We look for the strain along [001] under uniaxial stress at which Mg3BN3 (P4/mmm) has a band gap of 0.19 eV. A result within 0.01 eV of this counts as a match. All runs use PBEsol in VASP 6.6.1. The settings available to us are limited to 0, +0.5, +1 and +1.5 %, so the search has to stay within these values.

To start, we run the calculation at 0 %. It gives 0.15 eV.

A value that is too low at an extreme setting narrows the search a good deal: only the settings on one side are left. Following this, we move on to +1 %. The calculation gives 0.24 eV.

If we draw a straight line through the last two results, it meets the target at roughly +0.44 %. We take the closest available setting, +0.5 %, and get 0.19 eV.

This is within the tolerance, so we stop. In total the search needed three runs.

To keep track of the steps, all runs are collected here in the order they were carried out.

| strain (%) | band gap (eV) |
|---|---|
| 0 | 0.15 |
| 1 | 0.24 |
| 0.5 | 0.19 |